For LiBr (wurtzite), the task is to tune the pressure until the volume per atom is 20.860 Å³, within 0.200 Å³. Each setting is calculated with PBEsol in VASP 6.6.1. The setup allows runs at 0, 1.5, 3 and 4.5 GPa only, and nothing in between.

Our first calculation was done at 0 GPa. It gives 24.503 Å³. Our current value was too high. Physics helps here: pressure lowers the volume per atom. That fixes the side of the next setting, 3 GPa, and the run there gave 21.891 Å³.

The last two runs define a straight line that crosses the target at about 4.2 GPa. At 4.5 GPa, the closest setting we can use, the result is 21.000 Å³. This lies close enough to the target value of 20.860 Å³, so no further runs are needed.